There are 8 crystals that contain magnesium to choose from, and the goal is a band gap of 2.8 eV within 0.1 eV. Candidates are calculated in turn with PBEsol+U in Quantum ESPRESSO. These runs start from structures that had already been relaxed with PBEsol. The table below gives the known mean atomic mass of each candidate.

| candidate | mean atomic mass (u) |
|---|---|
| Mg4SiGeO8 (F-43m) | 23.3 |
| MgZn2CdO4 (P3m1) | 41.4 |
| Mg4TiSiO8 (F-43m) | 21.5 |
| Mg2TiSnO6 (R3) | 31.1 |
| MgZnO2 (P3m1) | 30.4 |
| MgZn2CdO4 (Ima2) | 41.4 |
| Mg4SiSnO8 (F-43m) | 26.6 |
| MgAlInO4 (R3m) | 32.9 |

For crystals that contain magnesium, earlier results link a higher mean atomic mass to a smaller band gap in most cases. This is used to pick the next candidate. The first candidate is MgZn2CdO4 (Ima2), with a band gap of 1.0 eV. To bring the value up, the next candidate has a lower mean atomic mass: Mg2TiSnO6 (31.1 u). The result is 3.3 eV. The straight line through the two most recent results crosses the target at a mean atomic mass of about 33.3 u. MgAlInO4, at 32.9 u, is the closest candidate left and gives 2.6 eV. After three runs, the search ends without a match. Going by the results so far and the rule that guided the search, the crystal we want should have a mean atomic mass between 31.1 u and 32.9 u, but none of the untried candidates falls in that window. The closest result was that of MgAlInO4, at 2.6 eV.